**Share of As replaced by P and the volume per atom of AlAs (wurtzite)**

This search looked for the share of As replaced by P that brought the volume per atom of AlAs (wurtzite) to 22.1 Å³, within 0.1 Å³, using PET-OMat-S calculations in UPET 0.3.1. Runs were possible only at 0, 25, 50, 75 and 100 %.

The search began at 100 %, which gave 20.9 Å³. The value from the first run, made at the edge of the available settings, was too low. This left settings on one side only. 50 % came next and gave 22.1 Å³. That value was close enough to 22.1 Å³, and the search stopped there, having taken two runs.